Goal: a minimum direct gap of 4.039 eV for AlBiO3 (R3m), within 0.007 eV, set by biaxial strain in the (0001) plane. All runs are HSE06@PBE calculations in GPAW. Structural relaxation was done separately, with PBE, before these runs. Runs are possible only at -3, -2, -1 and 0 %.

Run 1 is at −3 %: 3.951 eV. The opening run at the end of the available range fell short of the target. With one side excluded, −1 % is tried next. It gives 4.044 eV. That meets the target within the tolerance. The search stops here after two runs.